# Screening crystals of three elements for a target Debye temperature

Among 12 crystals of three elements, which one has a Debye temperature of 191 K, to within 10 K? Candidates are calculated one after the other with PBEsol in the unnamed code.

Values of the mean nearest-neighbour distance from earlier calculations are available for each candidate and are shown in the table below.

| candidate | mean nearest-neighbour distance (Å) |
|---|---|
| Nb3Co2Cu (P4/mmm) | 2.6454 |
| AlInO3 (R-3c) | 1.9429 |
| ZrGeO4 (C2/m) | 1.8434 |
| Al5InAs6 (C222) | 2.4701 |
| Lu2Mn2O7 (Fd-3m) | 1.9536 |
| ZrRu2Si2 (I4/mmm) | 2.4840 |
| In3Sb2P (P3m1) | 2.6817 |
| MnCo5Ni2 (I4/mmm) | 2.4531 |
| Ca2In2O5 (C2/c) | 2.1463 |
| TiBiO3 (cubic perovskite) | 2.1225 |
| SnPb3Te4 (Cmmm) | 3.1854 |
| ZrTi3N4 (Pm-3m) | 2.1568 |

The selection of candidates is guided by earlier results for crystals of three elements, in which a larger mean nearest-neighbour distance mostly goes with a lower Debye temperature.

1. For ZrGeO4, the first crystal considered, the calculation gives 350 K.
2. As the result is too high, a candidate with a larger mean nearest-neighbour distance is taken next. For ZrTi3N4 (2.1568 Å), the calculation gives 849 K.
3. For ZrTi3N4, the value departs from the target rather than approaching it. This indicates that other factors besides the mean nearest-neighbour distance play a role. The search goes on. Since the result exceeds the target, the next candidate should have a larger mean nearest-neighbour distance. In3Sb2P, at 2.6817 Å, is selected and yields 212 K.
4. This is too high, so a crystal with a larger mean nearest-neighbour distance is chosen next: SnPb3Te4, with a mean nearest-neighbour distance of 3.1854 Å. It gives 195 K.

This crystal is therefore the one sought, and the search ends after four runs.